Question: at which biaxial strain in the (001) plane does the density of Li2GaRh (F-43m) reach 5.92 g/cm³, within 0.01 g/cm³? Answered by calculations with PBEsol in VASP. The calculations can be done at -3, -1.5, 0, +1.5 and +3 % and at no other settings.

First run at 0 %: 5.99 g/cm³. The value is too high. Stretching a crystal usually lowers its density, so the search moves to +3 %, which gives 5.85 g/cm³.

The last two runs, joined by a straight line, put the target near +1.5 %. At +1.5 %, the nearest setting, the result is 5.92 g/cm³. The target was 5.92 g/cm³, and this result is within tolerance. Done.